# Finding a crystal with the wanted band gap among crystals of space group Fd-3m

We have 10 crystals of space group Fd-3m and want the one whose band gap is 7.1 eV, give or take 0.1 eV. Using HSE06@PBE in GPAW 26.7.0, we compute the band gap candidate by candidate. The geometries come from an earlier relaxation with PBE. For each candidate we already know the mean atomic mass, shown in the table below.

| candidate | mean atomic mass (u) |
|---|---|
| CaMgO2 | 24 |
| NaBiSe2 | 97 |
| Ca2Ta2O7 | 50 |
| KAlO2 | 25 |
| SiO2 | 20 |
| Ba2Ta2O7 | 68 |
| AlTlO2 | 66 |
| Sr2Ta2O7 | 59 |
| CsAlO2 | 48 |
| SnO2 | 50 |

Earlier results give a guide for crystals of space group Fd-3m: when the mean atomic mass is higher, the band gap is mostly smaller.

1. The first candidate is AlTlO2, and its band gap comes out as 3.5 eV.
2. Too low, so we move to a lower mean atomic mass and try SiO2 (20 u), which gives 7.1 eV.

This is the crystal we were looking for, found after two runs.